What biaxial strain in the (0001) plane gives GaIn3Se3S (P3m1) the volume per atom we want?

At which biaxial strain in the (0001) plane does the volume per atom of GaIn3Se3S (P3m1) reach 27.17 Å³, give or take 0.06 Å³? Calculations with PBE+D3(BJ) in VASP can answer that. The possible settings are -1.6, -0.8, 0, +0.8 and +1.6 %. Runs at other values are not an option.

We start at +1.6 % and get 27.76 Å³. The value so far is too high. Since stretching a crystal usually gives it more volume, the next setting to try is +0.8 %, which gives 27.48 Å³. A linear estimate from the last two runs points to about -0.09 %. The nearest setting we can use is 0 %, and it gives 27.20 Å³. That is within the tolerance, so the search ends here after three runs.